The aim is to find, among 15 crystals of space group I-4m2 that contain oxygen, a crystal whose volume per atom is 11.89 Å³ within 0.09 Å³. We calculate one candidate after another, using SevenNet-0+D3(BJ) in SevenNet 0.13.0.

The mean atomic mass of each candidate is already known and is listed below.

```
candidate,mean atomic mass (u)
HfSi2SnO8,40.11
Lu2AsPO8,48.65
ZrHfSi2O8,37.82
HfTiSi2O8,34.21
Ti2SiSnO8,30.88
Sc2AsPO8,26.98
ScTaGe2O8,41.60
HfSiO4,45.10
Ge2CO2,37.85
ZrHfO4,55.62
HfTiSiSnO8,41.76
ZrHfGe2O8,45.25
ScTaSiGeO8,37.88
HfTiO4,48.39
ScTaSi2O8,34.17
```

For crystals of space group I-4m2 that contain oxygen, earlier results suggest that the volume per atom is mostly larger where the mean atomic mass is higher. We let this guide the search.

We start with ScTaSiGeO8, which gives 10.95 Å³.

That is too low, so next comes a crystal with a higher mean atomic mass: ZrHfGe2O8, whose mean atomic mass is 45.25 u. It gives 11.87 Å³.

This is the crystal we were looking for, and the search ends here.